Picking one of the films with (010) faces that contain sulfur by its electron affinity

Among 12 films with (010) faces that contain sulfur, find one with an electron affinity of 3.42 eV (tolerance 0.05 eV). Calculations: LDA in SIESTA, one candidate per run. Relaxation was done separately, with PBEsol.

Earlier calculations give the band gap of each candidate:

\begin{tabular}{lrrr}
\hline
candidate & crystal structure & film & band gap (eV) \\
\hline
Ge3TeSeS(010) & Cm & 5.9 Å & 0.59 \\
Pb5SeS4(010) & Immm & 5.9 Å & 1.37 \\
Li2ScBiS4(010) & C2/m & 7.6 Å & 2.26 \\
AgBi2S3Cl(010) & P2\_1/m & 9.9 Å & 1.08 \\
ZnCd3Se2S2(010) & Cm & 4.1 Å & 2.59 \\
NaLiS2(010) & C2/m & 11.4 Å & 0.95 \\
Cu2SnS3(010) & Cc & 17.1 Å & 0.15 \\
Mg2SeS(010) & Pmmn & 21.3 Å & 1.75 \\
Ge2TeS(010) & Cm & 6.0 Å & 0.61 \\
Na2SO4(010) & Fddd & 4.9 Å & 4.61 \\
Hg4TeSeS2(010) & Cm & 8.6 Å & 0.94 \\
Zn2SeS(010) & Cm & 7.8 Å & 2.64 \\
\hline
\end{tabular}

The choice uses a trend from earlier results for films with (010) faces that contain sulfur: where the band gap is larger, the electron affinity is mostly smaller.

I started with AgBi2S3Cl(010). Its electron affinity comes out as 4.24 eV. Since the value is too high, the next candidate is ZnCd3Se2S2(010), whose band gap is larger (2.59 eV). Result: 3.58 eV. A straight line through the last two results puts the target at a band gap of about 2.96 eV. Closest among those left is Zn2SeS(010) (2.64 eV), which gives 3.45 eV. This crystal fits, so the search stops.